At which biaxial strain in the (0001) plane does the mean nearest-neighbour distance of ZnSiN2 (R3m) reach 1.7740 Å, within 0.0008 Å? We answer this with calculations using PBEsol in VASP. For this question, the set of allowed settings is fixed: -2.4, -1.6, -0.8 and 0 %.

Run 1 is at 0 % and gives 1.7790 Å. At this point the result is too high. It is known that stretching a crystal usually moves its atoms apart. Applying this, the next setting is -1.6 %, and the run gives 1.7686 Å. A straight line through the last two runs reaches the target at about -0.77 %. The nearest available setting is -0.8 %, and it gives 1.7737 Å. No further runs are needed, because this value is within the tolerance. In total, the search took three runs.